I am looking for a crystal among 11 crystals of the Cu3Au type whose bulk modulus is 256 GPa, within 9 GPa. Each candidate is calculated in turn with r2SCAN in the unnamed plane-wave code. Earlier calculations provide the mean nearest-neighbour distance for all candidates, listed here.

| candidate | mean nearest-neighbour distance (Å) |
|---|---|
| AgPt3 | 2.81 |
| ThPb3 | 3.46 |
| Rh3Mo | 2.71 |
| ZrRu3 | 2.78 |
| TiPt3 | 2.77 |
| TaRh3 | 2.73 |
| AuSn3 | 3.26 |
| NbIr3 | 2.76 |
| LuMg3 | 3.25 |
| CoAu3 | 2.85 |
| Cu3Au | 2.64 |

For crystals of the Cu3Au type, those whose mean nearest-neighbour distance is larger have mostly had a bulk modulus that is lower, according to earlier results. That guides which candidate comes next.

The calculation for Rh3Mo, the first candidate, gives 294 GPa. The result is above the target. I turn to a crystal with a larger mean nearest-neighbour distance, AgPt3 (2.81 Å), which gives 222 GPa. A straight line through the last two results puts the target at a mean nearest-neighbour distance of about 2.76 Å. Of those left, NbIr3 comes nearest (2.76 Å). It gives 339 GPa. The last two results, on a straight line, call for a mean nearest-neighbour distance near 2.80 Å. ZrRu3 comes closest with 2.78 Å and gives 241 GPa. Below target. The next choice is TiPt3, with a smaller mean nearest-neighbour distance of 2.77 Å, giving 259 GPa. This is the crystal that was looked for, so the search ends here.